## Locating the pressure at which Ta2Nb3N5 (C2/m) reaches a target change in volume per atom

Calculations with r2SCAN in the unnamed code determine the pressure at which Ta2Nb3N5 (C2/m) has a change in volume per atom of −1.629 %, to within 0.200 %. The available settings are limited to 4, 8, 12 and 16 GPa.

Starting at 8 GPa, the calculation gives −2.338 %. Since the value is too low and a single run gives no direction, the next run is at 4 GPa. Result: −1.202 %. The search ends without a match. Settings 4 GPa and 8 GPa are adjacent and bracket the target of −1.629 %. Neither result is within tolerance. Closest: 4 GPa, with −1.202 %. A straight line between them gives about 5.5 GPa.